I want to know at what biaxial strain in the (0001) plane the mean nearest-neighbour distance of Mo2Se3S (P-6m2) comes to 2.477 Å, within 0.001 Å, and I determine this from PBE+D3(BJ) calculations run in VASP. For this check, calculations are possible at -1.5, -1, -0.5 and 0 % only, and I cannot add intermediate settings.

The first run, at 0 %, gives 2.486 Å. It is known that stretching a crystal usually moves its atoms apart. The value I have is too high, so I stepped to −0.5 % on the appropriate side and obtained 2.483 Å. The straight line through the last two results meets the target at about −1.50 %. At −1.5 %, the closest setting, the result is 2.477 Å. That is within tolerance, so I stopped there.

The table below lists every run described above, in the order I made them.

| strain (%) | mean nearest-neighbour distance (Å) |
|---|---|
| 0 | 2.486 |
| −0.5 | 2.483 |
| −1.5 | 2.477 |